Our question is simple to state: what shear strain between [100] and [001] brings the mean nearest-neighbour distance of Ba2Sn3PbO9 (P4/mmm) to 2.249 Å, to within 0.001 Å? Calculations with PBE in VASP will tell us. Runs are available at 0, +1.2, +2.4 and +3.6 % and at no other settings.

We start at +2.4 % and get 2.242 Å. This falls short of the target. To find out which way to move, we make a second run at +3.6 %, which gives 2.239 Å. The straight line through our last two points crosses the target near -0.4 %. Running at 0 %, the closest setting, gives 2.248 Å. We are now close enough to the target of 2.249 Å, and the search is complete after three runs.